The question is simple to state: what pressure gives Be4Te3Se (P-4m2) a basal-plane lattice thermal conductivity at 300 K of 49.7 W/(m K), to within 0.7 W/(m K)? Calculations with PBEsol in VASP provide the answer. I can only run the calculation at the following settings: 0, 2, 4 and 6 GPa.

My first run is at 6 GPa. The result is 63.6 W/(m K). Since I began at an extreme setting and the value was too high, every remaining candidate lies on one side of it. I therefore move to 2 GPa and obtain 55.2 W/(m K).

If I draw a straight line through the last two results, it meets the target near -0.6 GPa. I run the closest available setting, 0 GPa, and obtain 49.3 W/(m K). With this I have reached 49.7 W/(m K) within the tolerance, after three runs in all.